**Screening gallium vacancies in crystals that contain phosphorus for a chosen defect formation energy**

Among 12 gallium vacancies in crystals that contain phosphorus, I looked for one with a defect formation energy of 4.238 eV (within 0.100 eV), calculating the candidates one after another with PET-OMat-S in UPET. Here are the values of outward shift of the neighbours for the candidates, all from earlier calculations:

| candidate | crystal structure | defect | mean outward shift of neighbours (Å) |
|---|---|---|---|
| GaAlP2 | Pmn2_1 | Ga vacancy, cell of 31 atoms | -0.09 |
| AlGa3AsP3 | R3m | Ga vacancy, cell of 31 atoms | -0.16 |
| Ga6Sb3AsP2 | P3m1 | Ga vacancy (site 6 of 6), cell of 35 atoms | -0.53 |
| Al2Ga4PN5 | P3m1 | Ga vacancy (site 3 of 4), cell of 35 atoms | -0.31 |
| Al3Ga2AsP4 | Cm | Ga vacancy (site 1 of 2), cell of 29 atoms | -0.07 |
| Ga6Sb3As2P | Pm | Ga vacancy (site 5 of 6), cell of 23 atoms | -0.25 |
| ZnGaPS | R3m | Ga vacancy, cell of 27 atoms | -0.08 |
| AlGa2As2P | I-4m2 | Ga vacancy, +2% biaxial strain in the (001) plane, cell of 29 atoms | -0.08 |
| GaIn2P3 | Imm2 | Ga vacancy, cell of 29 atoms | -0.14 |
| AlGa4InP6 | P3m1 | Ga vacancy (site 2 of 4), cell of 35 atoms | -0.05 |
| AlGa3InP5 | R3m | Ga vacancy (site 1 of 3), cell of 39 atoms | -0.09 |
| Ba2GaSnP | P2_1/m | Ga vacancy, cell of 29 atoms | -1.92 |

Since earlier results for gallium vacancies in crystals that contain phosphorus show that a larger outward shift of the neighbours mostly comes with a higher defect formation energy, that relation is used to decide which candidate to try. The search begins with the Ga vacancy in Al3Ga2AsP4, for which the defect formation energy is 4.596 eV. Being too high, this calls for a candidate with an outward shift of the neighbours that is smaller. The Ga vacancy in GaIn2P3, at -0.14 Å, gives 4.250 eV. This is the crystal we were looking for, so the search stops here.